There are 10 crystals that contain magnesium to choose from, and the goal is a minimum direct gap of 2.577 eV within 0.080 eV. Candidates are calculated in turn with LDA in Quantum ESPRESSO. The crystal structures were relaxed with r2SCAN beforehand, and these calculations use those geometries.

Here is the mean atomic mass for all candidates, which was known beforehand.

```
candidate    structure  mean atomic mass (u)
MgGe2O5            P-1                  31.2
CaMg2Sb2         P-3m1                  66.4
MgGaInO4           R3m                  39.0
Mg2SiGeO6           Cm                  24.5
MgCdO2            Pmmn                  42.2
MgHgTe2          I-42d                 120.0
MgTe2             Pa-3                  93.2
MgAl2Se4         I-42m                  56.3
MgGa2Se4         I-42m                  68.5
Mg3Cd3Te5Se       P3m1                  93.9
```

In earlier results for crystals that contain magnesium, the mean atomic mass and the minimum direct gap mostly move in opposite directions. A higher mean atomic mass therefore points to a smaller minimum direct gap, and that guides the choice.

For MgTe2, the first candidate, the result is 1.055 eV. The result is below the target, so I moved to a crystal with a lower mean atomic mass, namely MgGe2O5 at 31.2 u. It gives 2.762 eV. Drawing a straight line through the last two results gives a mean atomic mass of roughly 37.9 u. The closest remaining match is MgGaInO4 at 39.0 u, with a result of 2.242 eV. No hit this time. The computed values point to a mean atomic mass between 31.2 u and 39.0 u for the crystal we are after, and no remaining candidate sits in that range. MgGe2O5 came closest with 2.762 eV.